Tuning the mean nearest-neighbour distance of LaCuSeO (P4/nmm) through the biaxial strain in the (001) plane

Using MACE 0.3.16 with MACE-MPA-0+D3(BJ), we search for the biaxial strain in the (001) plane at which the mean nearest-neighbour distance of LaCuSeO (P4/nmm) comes to 2.4239 Å within 0.0005 Å. We can run calculations at -2.4, -1.6, -0.8 and 0 %, and at no other settings.

We start at 0 %, which gives 2.4347 Å. It is well established that stretching a crystal usually moves its atoms apart. With the current value too high, the sensible next choice is −1.6 %, and it yields 2.4276 Å.

A linear estimate through the two most recent results points to about −2.43 %. At −2.4 %, the nearest setting available, we get 2.4237 Å. That is within the tolerance, so the search stops here.

For reference, every run described above is collected in the following table, in the order it was carried out.

| strain (%) | mean nearest-neighbour distance (Å) |
|---|---|
| 0 | 2.4347 |
| −1.6 | 2.4276 |
| −2.4 | 2.4237 |